For Si (diamond), I need the biaxial strain in the (110) plane that brings the density to 2.32 g/cm³, within 0.01 g/cm³. The runs use PBEsol in SIESTA 5.4.2. I have no settings other than -1.6, -0.8, 0, +0.8 and +1.6 % to work with.

I start at 0 %. It gives 2.29 g/cm³. The value so far is too low. Since stretching a crystal usually lowers its density, I moved to -0.8 %, which gave 2.32 g/cm³. This result is within the tolerance, so no further runs are needed.